For Hg2ICl (I4mm), we want a band gap of 1.52 eV (within 0.01 eV) and ask which strain along [110] under uniaxial stress gives it. Calculations with rev-vdW-DF2 in VASP were used to find out. The calculations could be done at 0, +1, +2 and +3 % only.

The first run, at 0 %, gives 1.45 eV. The value from the first run, at the extreme setting, was too low. With only one direction left to go, we moved on to +1 %. This run gave 1.49 eV. A straight line through the last two runs reaches the target at about +1.8 %. The nearest setting we can use is +2 %, and it gives 1.52 eV. This meets the target of 1.52 eV within the tolerance, which ends the search.